**Identifying a crystal with a specified substitution energy among point defects in crystals that contain germanium**

The aim of this search is to find which of 13 point defects in crystals that contain germanium has a substitution energy of 3.921 eV, within 0.070 eV. The substitution energy is calculated for one candidate at a time with PET-OMat-S in UPET. The change in volume per atom of each candidate is known from earlier calculations and is listed below.

<table>
<tr><th>candidate</th><th>crystal structure</th><th>defect</th><th>change in volume (%)</th></tr>
<tr><td>La3ScGe3</td><td>P-6m2</td><td>Zr-doped, cell of 28 atoms</td><td>0.40</td></tr>
<tr><td>Zn2GeSnO6</td><td>R3</td><td>Ga-doped, cell of 40 atoms</td><td>0.74</td></tr>
<tr><td>Si8GeSn</td><td>R3m</td><td>Bi-doped, cell of 40 atoms</td><td>0.59</td></tr>
<tr><td>SiGe2</td><td>Imm2</td><td>P-doped, cell of 30 atoms</td><td>-0.04</td></tr>
<tr><td>Ti4Si3Ge</td><td>Fmmm</td><td>Ga-doped, cell of 32 atoms</td><td>-0.52</td></tr>
<tr><td>Si7Ge3</td><td>R3m</td><td>Sn-doped, cell of 30 atoms</td><td>1.64</td></tr>
<tr><td>Si4GeC</td><td>P3m1</td><td>In-doped, −2% biaxial strain in the (0001) plane, cell of 24 atoms</td><td>2.16</td></tr>
<tr><td>Pt2SiGe</td><td>Pm</td><td>Au-doped, cell of 32 atoms</td><td>0.92</td></tr>
<tr><td>La3CuGeSe7</td><td>P6_3</td><td>As-doped, cell of 24 atoms</td><td>-0.08</td></tr>
<tr><td>SiGe</td><td>zinc blende</td><td>P-doped, cell of 32 atoms</td><td>-0.92</td></tr>
<tr><td>Si3Ge3N8</td><td>P31c</td><td>Sn-doped, cell of 28 atoms</td><td>4.37</td></tr>
<tr><td>CdGeP2</td><td>I-42d</td><td>Sn-doped, cell of 32 atoms</td><td>2.41</td></tr>
<tr><td>Si5Ge7</td><td>P3m1</td><td>Ga-doped, cell of 36 atoms</td><td>0.66</td></tr>
</table>

Among point defects in crystals that contain germanium, earlier results indicate that a larger change in volume per atom mostly goes with a higher substitution energy. The selection of candidates is guided accordingly.

The first candidate is Ga-doped Zn2GeSnO6, whose substitution energy comes out as 0.522 eV. The result lies below the target. Accordingly, Sn-doped Si3Ge3N8 was selected, whose change in volume per atom of 4.37 % is larger. Its calculation yielded 3.921 eV. The result matches the target of 3.921 eV, so this is the crystal that was looked for.